The transverse strain of TaVSiC (R3m) depends on the strain along [0001] under uniaxial stress. We look for the strain along [0001] under uniaxial stress that gives 0.78 %, within 0.07 %. For this we run PBE calculations in ABINIT. The runs are limited to -2, -1, +1 and +2 %.

The first run is at −1 %. It gives 0.38 %. So far the result is too low. Since a crystal that is stretched in one direction usually shrinks across it, we move to −2 %. The result is 0.77 %. This result matches 0.78 % within the tolerance. So the search is complete.